Crystals of space group Pm: search by Young's modulus

This search goes through 8 crystals of space group Pm until one reaches a Young's modulus of 254 GPa within 1 GPa. Calculations use GFN1-xTB in tblite 0.8.0, one candidate at a time.

Previous calculations provide the volume per atom of every candidate, as listed below.

```
candidate	volume per atom (Å³)
Al2Ga3InP6	22.5
Ga8As3P5	23.0
AlGa5As6	23.7
Si3Ge3Sn2	25.1
In8As3P5	27.1
Si5Ge3	22.9
Al8As3P5	21.4
TaSi5C6	11.7
```

The choice of candidate follows a trend seen in earlier results for crystals of space group Pm: a larger volume per atom mostly comes with a lower Young's modulus. We start with Al2Ga3InP6. Its Young's modulus comes out as 92 GPa. The result is below the target. We move to a smaller volume per atom and try TaSi5C6 (11.7 Å³), which gives 254 GPa. The search therefore ends here, with this crystal as the one sought.